Of 9 crystals that contain lead, I want the one whose band gap is 0.901 eV, within 0.050 eV. Calculations with mBJ in VASP are done for one candidate at a time. These calculations start from structures relaxed earlier with r2SCAN+rVV10. Here is the mean atomic mass of each candidate, known beforehand.

```
candidate,structure,mean atomic mass (u)
PbS,rock salt,119.6
PbSe,rock salt,143.1
SnPb5O8,P-1,91.6
ZnPbSe2,Cm,107.6
SnPb2O4,P1,85.3
NbPb2BiO6,Pmm2,81.2
PbS,Cmcm,119.6
PbO,P4/nmm,111.6
Sn5PbO8,P-1,66.3
```

For crystals that contain lead, earlier results suggest that a higher mean atomic mass mostly goes with a smaller band gap, and the choice of candidates follows this.

The calculation for PbS (Cmcm), the first candidate, gives 1.632 eV. Above target. The next choice is PbSe, with a higher mean atomic mass of 143.1 u, giving 0.909 eV. The search is complete after two runs, since this crystal is the one that was looked for.